### A target band gap among crystals that contain selenium

A band gap of 1.9 eV, within 0.1 eV, is the target for a search among 9 crystals that contain selenium. Each candidate is calculated in turn with PBE+D3(BJ)+U in VASP. All structures had previously been relaxed using PBE. Values of mean atomic mass, already known, are tabulated for the candidates below.

```
candidate   structure  mean atomic mass (u)
K2HgSiSe4         I-4                 77.84
Zn2SeS          P-4m2                 60.45
InCuSe2          Amm2                 84.08
ZnCd3Se2S2       Fmm2                 78.08
Cd2SeS          P-4m2                 83.96
InCuSe2         P-4m2                 84.08
InCuSe2        Pmn2_1                 84.08
K2ZnSiSe4         I-4                 60.94
K2CdSiSe4         I-4                 66.82
```

Among crystals that contain selenium, a higher mean atomic mass has mostly gone with a smaller band gap in earlier results. The choice of candidate is guided by this. The first candidate is K2HgSiSe4, with a calculated band gap of 1.5 eV. As the last value lies below the target, K2CdSiSe4, with a lower mean atomic mass of 66.82 u, follows. It yields 2.0 eV. This result is close enough to 1.9 eV, and the crystal is taken as the one sought. In total, two runs were made.